Which of 14 films with (010) faces that contain arsenic has an ionisation energy of 5.28 eV, within 0.04 eV? To answer this, the ionisation energy is calculated with r2SCAN in GPAW for one candidate after another. Earlier calculations give the band gap of each candidate, as listed below.

| candidate | crystal structure | film | band gap (eV) |
|---|---|---|---|
| ZnAsS(010) | Pnma | 7.4 Å | 0.475 |
| TaAsO(010) | P2_1/c | 5.6 Å | 0.303 |
| Al4SbAs3(010) | Cm | 4.1 Å | 2.156 |
| AlGa2As3(010) | Cmc2_1 | 10.4 Å | 1.540 |
| Tl3AsSe2S(010) | Cm | 4.8 Å | 2.219 |
| In3SbAsP(010) | Cm | 6.5 Å | 0.678 |
| Ga3As2P(010) | Imm2 | 5.9 Å | 0.668 |
| Al3Sb2As(010) | Imm2 | 12.7 Å | 0.986 |
| IrAs2(010) | P2_1/c | 6.1 Å | 0.562 |
| Al2AsN(010) | Cm | 3.6 Å | 2.734 |
| Al2InSb2As(010) | Cm | 4.4 Å | 1.744 |
| GaIn2Sb2As(010) | Imm2 | 13.3 Å | 0.266 |
| Al2In3As3P2(010) | Cm | 8.3 Å | 1.639 |
| Ga3Sb2As(010) | Imm2 | 19.0 Å | 0.605 |

For films with (010) faces that contain arsenic, earlier results indicate that the ionisation energy is mostly higher where the band gap is larger. The choice of candidates follows this trend.

Starting with Al2InSb2As(010), the calculated ionisation energy is 5.39 eV.

The result is above the target. We therefore move to a crystal with a smaller band gap, namely AlGa2As3(010) (1.540 eV), which gives 5.30 eV.

The result lies within the tolerance, which makes this the crystal the search set out to find.